**Controlling the net spin moment per atom of Au (fcc) with the share of Au replaced by Co**

We want to find the share of Au replaced by Co at which the net spin moment per atom of Au (fcc) reaches 0.4 μB, within 0.1 μB. To answer this, we run PBE calculations in GPAW. Before these calculations, the structures were relaxed with a different method, PBEsol. We are restricted here to a fixed set of settings, namely 25, 50, 75 and 100 %.

A first run at 75 % gives a value of 1.3 μB.

The result exceeds the target, and we do not yet know which way to go. So we try 50 %, where the value is 0.9 μB.

A linear estimate from the last two runs points to about 19 %. The nearest setting we can use is 25 %, and it gives 0.4 μB.

With 0.4 μB at 25 %, the target of 0.4 μB is met. This took three runs in all.